Which of these 12 crystals of space group R3m has a volume per atom of 24.404 Å³, within 0.600 Å³? We calculate the volume per atom for one candidate at a time, using PBE in the unnamed plane-wave code.

We already have the mean atomic mass for all candidates, as listed here:

```
candidate,mean atomic mass (u)
BaSrTi2O6,41.7
Zn4CdHg3Se8,100.5
Na2V2S3O3,29.2
Mg3ZnSe3S,50.9
Al5As2P3,37.8
Ti4CrFe2Ni,51.7
YSc3BN5,30.5
CaZnIN,61.6
Mg4SiSn3N8,37.1
Al2In2Sb3As,90.5
NaCNO,16.3
AlAgSeS,61.5
```

Here is a helpful pattern from earlier results: among crystals of space group R3m, the mean atomic mass and the volume per atom mostly rise together. So we let the mean atomic mass guide our choice.

Our first candidate, BaSrTi2O6, gives 12.842 Å³. The value is below the target. We move to a higher mean atomic mass and pick Al2In2Sb3As, with 90.5 u, which gives 31.498 Å³. That is too high, so next we try a crystal with a lower mean atomic mass: AlAgSeS, whose mean atomic mass is 61.5 u. It gives 24.156 Å³. This crystal matches the target of 24.404 Å³, so we are done after three runs.